### How to screen films that contain oxygen for a target ionisation energy

In this example, the question is which of 13 films that contain oxygen has an ionisation energy of 9.562 eV, within 0.200 eV. We calculate the ionisation energy for one candidate at a time, using PBE0@PBE in GPAW. As a preparation step, all crystal structures were relaxed with PBEsol.

Here is the band gap of every candidate, taken from earlier calculations:

| candidate | crystal structure | film | band gap (eV) |
|---|---|---|---|
| MgWO4(110) | I4_1/amd | 7.1 Å | 6.280 |
| HfSiO4(110) | I4_1/amd | 11.6 Å | 7.159 |
| LiAlO2(11-20) | R-3m | 5.6 Å | 5.879 |
| ZrHfO4(010) | Pc | 5.0 Å | 5.943 |
| Li4TaAlO6(010) | Amm2 | 10.3 Å | 5.949 |
| Bi2SeO2(101) | I4/mmm | 11.1 Å | 2.768 |
| In2O3(0001) | R-3c | 7.3 Å | 3.728 |
| SiGeO4(100) | P-42_1m | 8.6 Å | 5.650 |
| Hf3SiO8(010) | Cmmm | 9.9 Å | 4.776 |
| NaNbO3(11-20) | R3c | 8.2 Å | 5.410 |
| SrCaO4(100) | I422 | 12.1 Å | 4.741 |
| Sr2SO(11-20) | R-3m | 7.8 Å | 3.955 |
| MgSnO2(010) | P2_1/m | 7.0 Å | 3.467 |

Among films that contain oxygen, those with a larger band gap have mostly shown a higher ionisation energy in earlier results. That rule guides the choice here.

To start, we calculate Hf3SiO8(010) and obtain 8.737 eV. That falls short, so the next candidate is NaNbO3(11-20), with a larger band gap of 5.410 eV. Its result is 8.679 eV. This time the rule of thumb did not hold: NaNbO3(11-20) took us further from the target. Clearly the band gap is not the only factor, so we go on. Because the result is too low, we choose Li4TaAlO6(010), whose band gap of 5.949 eV is larger. Its result is 6.781 eV. Here Li4TaAlO6(010) breaks the rule of thumb, since its result lies further from the target. This shows that band gap is not everything, so we keep searching. Because the result is too low, we choose HfSiO4(110), whose band gap of 7.159 eV is larger. Its result is 9.585 eV. That value is close enough to the target of 9.562 eV, and this crystal is the one the search was after. It took four runs.